This search covers 14 crystals of space group C2/m. The aim is a minimum direct gap of 3.3 eV, with a tolerance of 0.2 eV, and the minimum direct gap is computed with HSE06 in VASP for one candidate at a time. Before these calculations, the structures had already been relaxed with PBE. The candidates and their known mean atomic mass are listed in the table.

```
candidate  mean atomic mass (u)
Zn2P2O7                    27.7
TiPt2SnS8                  67.8
LiPS3                      26.8
Ba2LaNbO6                  60.2
Na2LaLuS4                  61.0
KPS3                       33.3
InAu7O4                   129.8
Sb2Te2S                   106.2
HgSiO3                     55.3
LiAg3I4                   104.8
SiGe4SnN8                  39.2
TiZnTl2S4                  81.3
Si3GeO8                    23.7
Sn2Pb3S5                  101.9
```

We let earlier results guide the search. For crystals of space group C2/m, those with a higher mean atomic mass have mostly shown a smaller minimum direct gap.

For the first candidate, Si3GeO8, the result is 5.6 eV. The target lies lower, so we went to a crystal with a higher mean atomic mass: TiPt2SnS8, at 67.8 u, which gives 1.3 eV. The last two results define a straight line that reaches the target at a mean atomic mass of about 47.3 u. Among those left, HgSiO3 is closest (55.3 u), and its result is 1.8 eV. That is too low, so the next candidate should have a lower mean atomic mass. We chose LiPS3, whose mean atomic mass is 26.8 u, and it gives 3.2 eV. This crystal is the one we were looking for, so the search stops here.